The goal is to find the strain along [100] under uniaxial stress that gives FeNi (P4/mmm) a volume per atom of 11.127 Å³, within 0.020 Å³. Calculations with TPSS in VASP are used for this. Results can be computed for -3, -1.5, 0, +1.5 and +3 %, but not for any other setting.

At -3 %, the first run gives 10.768 Å³.

So far the result is too low. Since stretching a crystal usually gives it more volume, the next setting should be 0 %. The run with 0 % gives 10.957 Å³.

The last two runs define a straight line. This line reaches the target at roughly +2.7 %. The run at the nearest setting, +3 %, gives 11.121 Å³.

This result is within the tolerance of the target. The search ends here.

Here are all the runs in the order they were carried out.

```
strain (%),volume per atom (Å³)
-3,10.768
0,10.957
3,11.121
```